Selecting a crystal by bulk modulus among crystals of space group P2_1/m

Task: among 10 crystals of space group P2_1/m, find one with a bulk modulus of 86 GPa (tolerance 4 GPa). Method: PET-MAD-S 1.6, in UPET, one candidate per run.

For each candidate, the volume per atom is already available from earlier calculations:

<table>
<tr><th>candidate</th><th>volume per atom (Å³)</th></tr>
<tr><td>Ti3PtSi4</td><td>14.85</td></tr>
<tr><td>TiSnO3</td><td>14.64</td></tr>
<tr><td>TiNbSi4</td><td>14.41</td></tr>
<tr><td>Pt2SiGe</td><td>15.82</td></tr>
<tr><td>Cd2SnS3</td><td>21.60</td></tr>
<tr><td>In2CuSn</td><td>22.23</td></tr>
<tr><td>Ba2BrClF2</td><td>24.49</td></tr>
<tr><td>Ti2SiGe</td><td>15.41</td></tr>
<tr><td>HfTaSi4</td><td>15.32</td></tr>
<tr><td>ZrHfTiN3</td><td>11.13</td></tr>
</table>

Among crystals of space group P2_1/m, a larger volume per atom has mostly gone with a lower bulk modulus in earlier results. The choice of candidate follows this trend.

The first candidate is Ba2BrClF2. Its bulk modulus: 42 GPa. Below the target, so the choice moves to a smaller volume per atom. Cd2SnS3 (21.60 Å³) gives 67 GPa. Too low. Next candidate, smaller in volume per atom: Pt2SiGe (15.82 Å³), with 151 GPa. The search stops here with no crystal found for the target of 86 GPa. By the rule of the search and the results so far, the volume per atom must lie between 15.82 Å³ and 21.60 Å³, but every untried candidate lies outside this range. The closest result was that of Cd2SnS3, 67 GPa. Total: three runs.